## Crystals that contain hafnium with a target band gap: a computational search

The aim is to find, among 9 crystals that contain hafnium, a crystal whose band gap equals 2.3 eV to within 0.1 eV. Candidates are evaluated successively by vdW-DF calculations with SIESTA.

The following table gives the formation energy of the candidates, taken from previous calculations.

```
candidate	structure	formation energy (eV/atom)
HfWO5	Cc	-2.887
HfSn3O8	P-42m	-1.995
Zr3HfS8	P-4m2	-1.587
ZrHfN2	P4/mmm	-1.923
HfWO5	I4mm	-2.772
CaHfAu8Sb4	C2/m	-0.086
Sr2HfRuO6	I4/m	-2.880
Zr3HfO8	P-42m	-3.630
Hf4NbN5	I4/mmm	-1.767
```

For crystals that contain hafnium, prior data suggest that the formation energy and the band gap move in opposite directions: a higher formation energy mostly coincides with a smaller band gap. This relation is used to guide the search. The search starts with Zr3HfO8, which gives 4.1 eV. This result is too high, so a crystal with a higher formation energy is chosen next: HfSn3O8, with a formation energy of −1.995 eV/atom. It gives 1.2 eV. The linear estimate based on the preceding two results gives a formation energy of roughly −2.615 eV/atom. We therefore calculate HfWO5 (I4mm) (−2.772 eV/atom), the closest remaining candidate, and obtain 1.5 eV. With the result too low, HfWO5 (Cc) is selected for its lower formation energy (−2.887 eV/atom). Its calculated value is 2.3 eV. Accordingly, this is the crystal in question, and the search ends here.